Which of the crystals of four elements has the wanted effective hole mass

Goal: find, among 11 crystals of four elements, a crystal whose effective hole mass is 0.61 mₑ within 0.06 mₑ. Calculations use WC in Quantum ESPRESSO 7.5, one candidate at a time. Relaxation of the structures was done separately, with PBEsol, ahead of these runs. The table below collects the band gap of each candidate, known from previous calculations.

```
candidate  structure  band gap (eV)
AlGa2As2P      I-4m2           1.21
Sr2SiCN4        C2/m           1.46
Y2SiGeO7          Cm           4.47
K4HgAsP          R3m           0.86
ZrHf2TiO8        I-4           3.43
WMoPb2O8         I-4           2.73
TiPbTeO2        P4mm           0.35
Mg2ZnCdS4         Pm           2.21
LuYAl2O6      P4/mmm           2.93
MgScGaO4         R3m           3.20
ScAlIn2N4         Pm           1.18
```

Within crystals of four elements, earlier results mostly pair a larger band gap with a larger effective hole mass. The selection follows this. A first calculation on AlGa2As2P returns 0.17 mₑ. The result lies below the target, so the search moves to a larger band gap. Mg2ZnCdS4, at 2.21 eV, gives 0.64 mₑ. Found it. This crystal meets the tolerance after two runs.